## Finding the biaxial strain in the (100) plane that gives ZnCdSi2As4 (I-4) a target band gap

For ZnCdSi2As4 (I-4), the biaxial strain in the (100) plane is changed until the band gap comes to 2.310 eV, within 0.010 eV. Method: PBE0. Program: the unnamed code. Runs are available only at -1, 0, +1 and +2 %.

The first run is at +2 %. It gives 2.114 eV. The first run sat at an extreme setting and came out too low. That leaves settings on one side only. +1 % is next. It gives 2.253 eV.

Right direction, but not far enough. So the next run is at 0 %. Result: 2.313 eV. This is within the tolerance. The search ends.